**Finding the biaxial strain in the (001) plane that gives SrCu2O2 (I4_1/amd) a target density**

Which biaxial strain in the (001) plane brings the density of SrCu2O2 (I4_1/amd) to 5.397 g/cm³ within 0.010 g/cm³? PET-OMat-S runs in UPET 0.3.1 decide it. The settings are limited to -1, 0, +1 and +2 %.

Start at +2 %, giving 5.322 g/cm³. Stretching a crystal usually lowers its density. With the value too low, this points to 0 %, which gives 5.463 g/cm³.

The last two points, joined by a straight line, give about +0.9 %. Closest available is +1 %, giving 5.392 g/cm³. The target of 5.397 g/cm³ is met within tolerance, so the search stops here.